Finding the thickness of a film with (100) faces at which Si3GeC2 (I-4m2) reaches a set surface energy

This search looks for the thickness of a film with (100) faces at which the surface energy of Si3GeC2 (I-4m2) equals 1.184 J/m² within 0.020 J/m². Each run is a PBEsol calculation in VASP. Only the following settings can be used for a run: 4.9, 6.5, 8.1 and 9.7 Å.

My first run is at 8.1 Å and gives 1.348 J/m². This is too high. To learn which way to move, I run a second point at 6.5 Å, which gives 1.385 J/m².

The last step went the wrong way, so I run at 9.7 Å, on the other side. It gives 1.185 J/m². The value is within the tolerance, which completes the search in three runs.

I collect all of the runs in the following table, in the order in which they were made.

\begin{tabular}{lr}
\hline
thickness (Å) & surface energy (J/m²) \\
\hline
8.1 & 1.348 \\
6.5 & 1.385 \\
9.7 & 1.185 \\
\hline
\end{tabular}